My aim is a crystal among 12 films that contain tungsten with a density of states near the Fermi level of 0.40 states/eV per atom, give or take 0.03 states/eV per atom. I run r2SCAN calculations in the unnamed code for one candidate after another. Before choosing, I collected the mean nearest-neighbour distance of each candidate from earlier calculations, as shown in the following table.

```json
[
  {"candidate": "NbWO2(110)", "crystal structure": "–", "film": "8 Å, W at the surface", "mean nearest-neighbour distance (Å)": 2.08},
  {"candidate": "WP2(010)", "crystal structure": "C2/m", "film": "9.4 Å", "mean nearest-neighbour distance (Å)": 2.38},
  {"candidate": "W2MoSi6(100)", "crystal structure": "C2/m", "film": "11.7 Å", "mean nearest-neighbour distance (Å)": 2.54},
  {"candidate": "Zr2WSi2(100)", "crystal structure": "P4/mbm", "film": "6.7 Å", "mean nearest-neighbour distance (Å)": 2.59},
  {"candidate": "Ta5Nb2W7(100)", "crystal structure": "–", "film": "11 Å, Nb at the surface", "mean nearest-neighbour distance (Å)": 2.70},
  {"candidate": "W2Mo5(001)", "crystal structure": "–", "film": "10 Å, Mo at the surface", "mean nearest-neighbour distance (Å)": 2.62},
  {"candidate": "VW3(010)", "crystal structure": "Cmmm", "film": "8.9 Å", "mean nearest-neighbour distance (Å)": 2.64},
  {"candidate": "W2Si3Ge(010)", "crystal structure": "Amm2", "film": "11.5 Å", "mean nearest-neighbour distance (Å)": 2.54},
  {"candidate": "VW3Si6Ge2(100)", "crystal structure": "C2/m", "film": "11.8 Å", "mean nearest-neighbour distance (Å)": 2.54},
  {"candidate": "Nb4WMo5(110)", "crystal structure": "P4/mmm", "film": "6.8 Å", "mean nearest-neighbour distance (Å)": 2.72},
  {"candidate": "WGe(001)", "crystal structure": "P2_13", "film": "5.0 Å", "mean nearest-neighbour distance (Å)": 2.54},
  {"candidate": "W3AsC2(11-20)", "crystal structure": "–", "film": "9 Å, As at the surface", "mean nearest-neighbour distance (Å)": 2.12}
]
```

Among films that contain tungsten, earlier results show that a larger mean nearest-neighbour distance mostly goes with a higher density of states near the Fermi level. I let this guide which candidate to try.

1. The first calculation, for W2Mo5(001), gives 0.82 states/eV per atom.
2. Since the result is too high, I moved to WP2(010), whose mean nearest-neighbour distance is smaller at 2.38 Å. The result is 0.41 states/eV per atom.

With this result, I have found the crystal I was looking for, after two runs.